### Search among films with (001) faces for a specified surface energy

Among 13 films with (001) faces, the one with a surface energy of 0.701 J/m², within 0.060 J/m², was sought. The surface energy was calculated for one candidate at a time at the rigid-ion Morse level with LAMMPS 22 Jul 2025. Below, the mean nearest-neighbour distance known from earlier calculations is tabulated for each of the candidates.

| candidate | crystal structure | film | mean nearest-neighbour distance (Å) |
|---|---|---|---|
| GeO2(001) | P4_2/mnm | 8.7 Å | 1.7820 |
| ScAlO3(001) | C2/m | 17.3 Å | 1.7919 |
| Li2O(001) | Pnma | 8.7 Å | 1.9505 |
| Sr2TiO4(001) | I4/mmm | 18.8 Å | 2.1406 |
| MgZn2O3(001) | Immm | 4.5 Å | 2.0524 |
| ZrSiO4(001) | I4_1/a | 13.3 Å | 1.7190 |
| ZrGeO4(001) | I4_1/a | 5.3 Å | 1.8042 |
| MgGeO3(001) | C2/m | 5.7 Å | 1.7459 |
| TiO2(001) | I4_1/amd | 4.9 Å | 1.9199 |
| Si2SnO6(001) | C2/c | 10.2 Å | 1.6647 |
| MgSnO3(001) | C2/m | 18.1 Å | 1.9775 |
| Mg2ZnO3(001) | Immm | 13.6 Å | 2.0683 |
| NiO(001) | rock salt | 4.2 Å | 2.0954 |

The choice of the next candidate was based on earlier results for films with (001) faces, according to which a larger mean nearest-neighbour distance is mostly accompanied by a lower surface energy. The calculation for MgZn2O3(001), chosen as the first candidate, yielded 2.023 J/m². The value being above the target, the next candidate was Sr2TiO4(001), which has a larger mean nearest-neighbour distance (2.1406 Å). It gave 0.679 J/m². This crystal matches the target of 0.701 J/m² within the tolerance and was accordingly taken as the result of the search.